This search targets a volume per atom of 21.62 Å³ (within 0.04 Å³) for FeCuSe2 (P3m1), varying the biaxial strain in the (0001) plane. All runs use PBE in VASP. Runs can be performed at -1.5, -0.75, 0, +0.75 and +1.5 %, but not at any intermediate setting.

Starting at 0 %, we obtain 21.55 Å³. The result so far is too low. Since stretching a crystal usually gives it more volume, we move to +0.75 %, which gives 21.75 Å³. The search ends without a match. Results for 0 % and +0.75 %, two adjacent settings, enclose 21.62 Å³ but both miss the tolerance. We report 0 %, at 21.55 Å³, as the closest, and estimate from a straight line that the target would be reached at about +0.26 %.